Here we look for a share of La replaced by Sr that brings the lattice parameter a of La2AuPt (Amm2) to 4.5982 Å. The tolerance is 0.0060 Å. The runs use PBEsol in VASP 6.6.1. Pick from 0, 8.33, 12.5 and 25 %. Those are the only settings we can run.

At 12.5 %, the first run gives 4.6743 Å. We are above the target, but one run gives no direction. The second run, at 8.33 %, gives 4.6538 Å. That step went the right way, but not far enough. The next run is at 0 %, further on. It gives 4.6009 Å. Good, that is within the tolerance. No more runs are needed.